We search for the share of P replaced by N that brings the maximum zone-centre vibration frequency of AlP (zinc blende) to 526.3 cm⁻¹, with a tolerance of 4.0 cm⁻¹. Each run uses PET-OMAD-S in UPET 0.3.1. The calculations can be set up for the following settings and no others: 0, 25, 50, 75 and 100 %.

Starting at 0 % gives 431.4 cm⁻¹. The first result, taken at an end of the range, was too low. This leaves only one direction open. Running with 50 % gives 533.5 cm⁻¹. The target lies between the results at 0 % and 50 %, so the next run is at 25 %. It gives 513.5 cm⁻¹. No available setting meets the target of 526.3 cm⁻¹. It lies between the results for the neighbouring settings 25 % and 50 %, but both miss the tolerance. The best of the two is 50 %, which gives 533.5 cm⁻¹. Linear interpolation places the target near 41 %.